# Selecting from films that contain tellurium a crystal with a chosen electron affinity

Here the search runs over 11 films that contain tellurium. The aim is an electron affinity of 3.67 eV, within 0.02 eV, and each candidate is calculated separately with PBEsol in VASP.

For each candidate, the band gap is already known from previous calculations, and the table below gathers them.

| candidate | crystal structure | film | band gap (eV) |
|---|---|---|---|
| Zn4CdTe2Se3(11-20) | R3m | 8.3 Å | 1.65 |
| GeSb2Te2Se2(0001) | R-3m | 13.0 Å | 0.39 |
| HgZnTe2(11-20) | R3m | 4.4 Å | 1.65 |
| Zn3TeSeS(11-20) | P3m1 | 6.0 Å | 1.84 |
| Pb3Te2Se(110) | I4/mmm | 12.7 Å | 0.92 |
| Ge4SnTe4S(11-20) | R3m | 4.2 Å | 0.67 |
| Mg3Te2S(11-20) | P3m1 | 8.7 Å | 2.42 |
| Zn5Te3Se2(11-20) | R3m | 4.2 Å | 2.38 |
| Pb6TeSe2S3(100) | C2/m | 12.8 Å | 0.85 |
| Zn4TeS3(11-20) | P3m1 | 9.8 Å | 1.68 |
| Sn2TeS(010) | Cm | 8.5 Å | 0.66 |

For films that contain tellurium, previous results indicate that the band gap and the electron affinity tend to move in opposite directions, those with a larger band gap mostly having a smaller electron affinity. We use this to pick candidates.

Starting with HgZnTe2(11-20), we find an electron affinity of 3.57 eV. To bring the value up, we move to a smaller band gap and take Pb3Te2Se(110), at 0.92 eV. The calculation gives 3.67 eV. Its result lies within the tolerance of the target, so this is the crystal sought, found after two runs.